**Screening films that contain scandium for a target density of states near the Fermi level**

This brief records a search among 10 films that contain scandium for a density of states near the Fermi level of 0.331 states/eV per atom (tolerance 0.030 states/eV per atom). Each candidate is calculated in turn with VASP 6.6.1 at the r2SCAN level.

Values of the mean nearest-neighbour distance, known from earlier calculations, are listed for all candidates below.

```
candidate      crystal structure    film  mean nearest-neighbour distance (Å)
Mg2Sc(10-10)            P6_3/mmc   8.3 Å                                 3.16
Sc2AlSi2(100)             P4/mbm  13.1 Å                                 2.55
ScSn3(0001)             P6_3/mmc  11.3 Å                                 3.12
ScInAu2(110)             Heusler   9.5 Å                                 2.89
ScAg(110)              CsCl type   9.6 Å                                 2.86
Sc2CO(10-10)                R-3m   3.7 Å                                 2.09
ScZn(110)              CsCl type  14.0 Å                                 2.87
ScAuSi(11-20)              P-6m2   6.3 Å                                 2.59
ScBC(11-20)             P6_3/mmc   8.7 Å                                 1.91
LaScGe(100)               I4/mmm   6.5 Å                                 2.96
```

Previous calculations on films that contain scandium show that a higher density of states near the Fermi level is mostly found together with a larger mean nearest-neighbour distance. The next candidate is chosen with this in mind. The search starts with ScSn3(0001), and the result is 0.679 states/eV per atom. The last value being too high, ScZn(110) follows, with a smaller mean nearest-neighbour distance of 2.87 Å. It returns 0.967 states/eV per atom. For ScZn(110), the result departs from the target despite the trend, which indicates that factors other than mean nearest-neighbour distance play a part. The search goes on. Being too high, the last result points to a smaller mean nearest-neighbour distance. Sc2CO(10-10), with 2.09 Å, is calculated next and gives 0.569 states/eV per atom. Since the value exceeds the target, the next candidate has a smaller mean nearest-neighbour distance. This is ScBC(11-20) (1.91 Å), which yields 0.315 states/eV per atom. Since the value is sufficiently close to the target of 0.331 states/eV per atom, this is the crystal that was being looked for. The search required four runs.